Task: find the strain along [100] under uniaxial stress at which the minimum direct gap of AlGa2N3 (Cm) reaches 2.31 eV, within 0.01 eV. Calculations use PBE in CP2K 2026.2. Only -1.5, 0, +1.5 and +3 % are available as settings for the runs.

Starting at +1.5 %, the result is 2.20 eV. Too low. With one point the trend is unknown, so +3 % is tried next, giving 2.08 eV.

Fitting a straight line to the last two results puts the target near +0.1 %. A run at 0 %, the nearest available setting, yields 2.31 eV. This agrees with the target within tolerance, which ends the search.